Which of 8 crystals that contain potassium has a density of 1.6 g/cm³, within 0.2 g/cm³? We calculated the density with PBE in VASP 6.6.1, one candidate at a time. The mean atomic mass of each candidate is already known and is listed below.

| candidate | mean atomic mass (u) |
|---|---|
| KTmI4 (R-3m) | 119.3 |
| K2Li2C (P6/mmm) | 20.8 |
| K3C (Cu3Au type) | 32.3 |
| KI2 (F-43m) | 97.6 |
| KMgPd3 (cubic perovskite) | 76.5 |
| KI (CsCl type) | 83.0 |
| K2HfSe3 (P-3m1) | 82.3 |
| KMg6Si (Amm2) | 26.6 |

Among crystals that contain potassium, a higher mean atomic mass has mostly been found together with a higher density in earlier results, and the selection of candidates was guided accordingly.

We began with KI2, for which the density is 3.1 g/cm³. With the value above the target, the search moved to KMgPd3, a crystal with a lower mean atomic mass (76.5 u), which gives 5.5 g/cm³. The result for KMgPd3 runs counter to the rule of thumb, and the mean atomic mass therefore cannot be the only consideration. To lower the result, we selected a crystal with a lower mean atomic mass: K2Li2C, at 20.8 u. Its calculation yields 1.0 g/cm³. A straight line through the two most recent results meets the target at a mean atomic mass near 28.2 u. The nearest remaining candidate, KMg6Si with 26.6 u, gives 1.7 g/cm³. With the tolerance met, this crystal is identified as the one sought.